Finding the strain along [111] under uniaxial stress that gives CsTlCl3 (Fm-3m) a chosen uniaxial stress

The question here is at which strain along [111] under uniaxial stress the uniaxial stress of CsTlCl3 (Fm-3m) reaches -0.22 GPa, to within 0.02 GPa. We answer it with r2SCAN calculations in the unnamed code. Only a fixed set of settings is available for the runs, namely -2, -1, +1 and +2 %.

Our first calculation is at +2 %. The result is 0.14 GPa. The result so far is too high. Since more stretching needs more tensile stress, the next setting should lie on the side that corrects this, so we ran +1 %, which gave 0.08 GPa. We moved in the right direction but stopped short of the target. Going on to -1 % gives -0.10 GPa. From a linear estimate based on the last two runs, about -2.3 % should reach the target. The closest setting available is -2 %, giving -0.22 GPa. This result meets the target within the tolerance, so we stopped the search at this point.